I looked for a crystal among 11 point defects in crystals that contain arsenic with a maximum gap near the Fermi level of 1.300 eV within 0.030 eV, calculating one candidate at a time with r2SCAN in GPAW.

For each candidate, the distance to the site's neighbours is known from previous calculations:

| candidate | crystal structure | defect | mean distance to neighbours (Å) |
|---|---|---|---|
| Al5InAs6 | Cm | Sn-doped, cell of 24 atoms | 2.66 |
| Al4As3P | Amm2 | Ge-doped, cell of 32 atoms | 2.47 |
| Al2AsP | P-4m2 | 25% Te | 2.70 |
| Al6SbAs4P | C222 | 25% Te | 2.74 |
| Li2Mg2BiAs | P-4m2 | 12.5% Sn | 2.81 |
| AlAs | zinc blende | Sn-doped, cell of 32 atoms | 2.61 |
| InAs | I-4m2 | 25% Cd, −3% biaxial strain in the (001) plane | 2.62 |
| GaAlAs2 | Cm | S-doped, cell of 32 atoms | 2.47 |
| Al4AsP3 | Pm | Se-doped, cell of 32 atoms | 2.55 |
| Tl2SnAs2S6 | P-3 | Cd-doped, cell of 33 atoms | 2.53 |
| AlGa2AsP2 | P3m1 | 12.5% Sn | 2.58 |

In earlier results for point defects in crystals that contain arsenic, the maximum gap near the Fermi level was mostly smaller where the distance to the site's neighbours was larger. I took this as the guide for the search.

The first candidate is S-doped GaAlAs2, with a maximum gap near the Fermi level of 1.458 eV.

The result is above the target, so I took Cd-doped Tl2SnAs2S6, with a larger distance to the site's neighbours of 2.53 Å. It gives 1.295 eV.

This is the crystal in question. The search is finished after two runs.